The question was at which biaxial strain in the (001) plane the bulk modulus of ScAl2GaN4 (P-42m) reached 172 GPa, within 1 GPa. We answered it with PBEsol calculations in Quantum ESPRESSO. We could run the calculations at 0, +1.2, +2.4 and +3.6 % and at no other settings.

We started at 0 %. The result was 180 GPa. The first run sat at the edge of the available settings, and its value came out too high. That left one side to search. +1.2 % came next and gave 174 GPa. The result improved but did not reach the target. At +2.4 %, further along, we got 169 GPa. We stopped here. The neighbours +1.2 % and +2.4 % gave results on either side of the target of 172 GPa, but both fell outside the tolerance. The closer was +1.2 %, at 174 GPa. Interpolating linearly between them gave roughly +1.7 %.